Among 10 crystals with the rock-salt structure, a crystal is sought with a density of 14.0 g/cm³, within a tolerance of 0.5 g/cm³. The density of each candidate is calculated in turn with PBEsol+D3(BJ)+ATM, using GPAW 26.7.0.

Known values of the mean atomic mass for all candidates are collected in the table below.

```
candidate  mean atomic mass (u)
LiCl                         21
KBr                          60
SrO                          52
HfN                          96
LiH                           4
KF                           29
TiC                          30
TaN                          97
KI                           83
ZrS                          62
```

Earlier results for crystals with the rock-salt structure show that those with a higher mean atomic mass mostly have a higher density, and this guides the choice of candidates.

For TaN, the first candidate, the calculation yields 15.7 g/cm³. To lower the result, the search moves to a lower mean atomic mass, selecting HfN (96 u). The value obtained is 14.2 g/cm³. The result matches the target of 14.0 g/cm³, so this crystal is the one sought.